Here we ask which of 8 crystals that contain gallium comes within 0.03 of a Grüneisen parameter of 1.39. Calculations with PBEsol in VASP 6.6.1 are run for one candidate after another.

Earlier calculations provide the bulk modulus of every candidate, as listed here.

```json
[
  {"candidate": "AlGa3O6", "structure": "R3", "bulk modulus (GPa)": 225},
  {"candidate": "Ga2SbP", "structure": "I-42d", "bulk modulus (GPa)": 66},
  {"candidate": "Al2GaN3", "structure": "I-4m2", "bulk modulus (GPa)": 198},
  {"candidate": "AlGaHgS4", "structure": "I-4", "bulk modulus (GPa)": 41},
  {"candidate": "TaGaCu2", "structure": "Heusler", "bulk modulus (GPa)": 176},
  {"candidate": "GaAl3As4", "structure": "Pm", "bulk modulus (GPa)": 72},
  {"candidate": "AlGa2AsP2", "structure": "I-4m2", "bulk modulus (GPa)": 80},
  {"candidate": "Ga2InN3", "structure": "P3m1", "bulk modulus (GPa)": 163}
]
```

Among crystals that contain gallium, a higher bulk modulus usually goes with a larger Grüneisen parameter, according to earlier results. This helps us decide which candidate to try next. Starting with Ga2InN3, we find a Grüneisen parameter of 0.83. The result is below the target. We therefore move to a higher bulk modulus and try AlGa3O6 (225 GPa), which gives 1.39. That makes this crystal the one we wanted, and the search is done.